Among 10 crystals of space group C2/c, the aim was to find one with a density of 4.20 g/cm³ within 0.10 g/cm³. The density was calculated for one candidate at a time with PBE in VASP 6.6.1.

The table below lists the mean atomic mass, known in advance for each candidate.

```
candidate  mean atomic mass (u)
HfSi2O6                   36.74
HfTi2N3                   52.71
Zn2As3I                   80.40
Al2Ni                     37.55
Mg3Al2N4                  20.32
NiP2                      40.21
Zr2CN                     52.12
Y2C2N4O                   30.43
Li6Hf2S7                  41.54
AuSbS2                    95.71
```

Earlier results for crystals of space group C2/c had shown a tendency for those with a higher mean atomic mass to have a higher density as well, and the search made use of this. The search began with NiP2, which gave 4.49 g/cm³. Since the value exceeded the target, the next candidate had a lower mean atomic mass. This was HfSi2O6 (36.74 u), which gave 4.68 g/cm³. With HfSi2O6, the value departed from the target, contrary to the guide. Since the mean atomic mass was evidently not the only influence, more candidates were tried. The next candidate, Y2C2N4O, was chosen for its lower mean atomic mass of 30.43 u, because the previous value was too high. It gave 4.20 g/cm³. This crystal met the requirement, and the search ended after three runs.